Calculations with PBEsol in the unnamed plane-wave code were used to find the pressure at which the volume per atom of LaGaO3 (R-3c) came to 11.74 Å³, to within 0.02 Å³. Runs were available for -2, -1, 0, 0.3, 0.7, 1.5, 3 and 5 GPa, and only for these.

At 0.3 GPa, the starting point, the result was 11.67 Å³. 0 GPa was run next and gave 11.69 Å³. It lay on the side indicated by physics, since pressure lowers the volume per atom and the value so far had been too low. The straight line through the last two points crossed the target at about -0.75 GPa. At -1 GPa, the nearest setting, the result was 11.75 Å³. This was within the tolerance, and the search ended after three runs.